For MgB2 (P6/mmm), the pressure is sought at which the lattice parameter c comes to 3.47 Å, with a tolerance of 0.01 Å. Each run uses WC as implemented in SIESTA. The available runs are restricted to the settings 0, 5, 10 and 20 GPa.

A first calculation at 0 GPa gives 3.52 Å. As the current value is too high and pressure usually shortens the lattice parameters, the search moves to 5 GPa. The result there is 3.47 Å. With this result the target of 3.47 Å is met within the tolerance, and the search ends.